The question is at which pressure the lattice parameter c of CoCu (Cmmm) reaches 4.1562 Å, within 0.0100 Å. I answered it with MACE-MPA-0 calculations in MACE. Runs are possible only at 0, 5, 10 and 20 GPa.

The first run, at 0 GPa, gives 4.2549 Å. The value so far is too high. Since pressure usually shortens the lattice parameters, the next run was 5 GPa, which gave 4.1988 Å. The last two runs give a linear estimate of about 8.8 GPa. The next run is at 10 GPa, the nearest setting, and gives 4.1494 Å. This lies within the tolerance of the target, which ends the search.